Calculations with PBE+D3(BJ) in VASP are performed on one candidate at a time to find which of 14 crystals of two elements has a density of 2.4 g/cm³, within 0.3 g/cm³. The table below lists the known mean atomic mass of each candidate.

```
candidate   structure  mean atomic mass (u)
RbCl        rock salt                    60
Ga2O3            C2/m                    37
NbTe        CsCl type                   110
ZnGe3      Cu3Au type                    71
PbS         rock salt                   120
HfN         NiAs type                    96
HSe12              C2                    73
FeSi2          P4/mmm                    37
C4F             Im-3m                    13
ScGa3      Cu3Au type                    64
TiAl           P4/mmm                    37
ScAg        CsCl type                    76
HCl4            Pm-3m                    29
ZnS          wurtzite                    49
```

In earlier results for crystals of two elements, crystals with a higher mean atomic mass were mostly found to have a higher density, and this was taken into account in choosing the next candidate.

The first crystal examined is ScGa3, and its density is 6.3 g/cm³.

To lower the result, a crystal with a lower mean atomic mass is selected: HCl4 (29 u). Its calculation yields 2.8 g/cm³.

The value is too high, and C4F, having a lower mean atomic mass of 13 u, is therefore examined. It gives 2.3 g/cm³.

This crystal is therefore the one that was sought, and the search was concluded after three runs.